Target minimum optical phonon frequency for RuO2 (rutile): a search over strain along [001] under uniaxial stress

Using tblite 0.8.0 with GFN1-xTB, the search determines the strain along [001] under uniaxial stress at which the minimum optical phonon frequency of RuO2 (rutile) equals 152.0 cm⁻¹, within a tolerance of 0.9 cm⁻¹. Runs are possible only at the following settings: -1, -0.5, 0, +0.5 and +1 %.

Starting at 0 %, the workflow obtains 156.1 cm⁻¹.

Because the result is too high and one run cannot tell which way to go, -0.5 % is tried as a second setting, giving 160.2 cm⁻¹.

A straight line through the last two runs reaches the target at about +0.50 %. The nearest available setting is +0.5 %, which gives 151.4 cm⁻¹.

This result lies within the tolerance around the target of 152.0 cm⁻¹, so the search stops here after three runs.